We look for the biaxial strain in the (100) plane at which In2Ag9Au (P4/mmm) has a strain normal to the plane of -1.47 %. A deviation of up to 0.30 % is accepted. Each run is a PBEsol calculation with VASP. Runs can be done at -2.4, -1.2, +1.2 and +2.4 % and nowhere else. Any answer has to come from one of these settings.

We start at -1.2 %. The result is 1.47 %. So far the result is too high. From physics, a crystal that is stretched in a plane usually gets thinner across it. The next setting is chosen on the side this points to. +2.4 % gives -3.49 %.

From a linear estimate, the target lies at about +0.9 %. We pick +1.2 %, the nearest available setting, and get -1.50 %. This value is close enough to the target of -1.47 %. The search took three runs.

All runs from this page are collected here. They appear in the order they were made.

| strain (%) | normal strain (%) |
|---|---|
| -1.2 | 1.47 |
| 2.4 | -3.49 |
| 1.2 | -1.50 |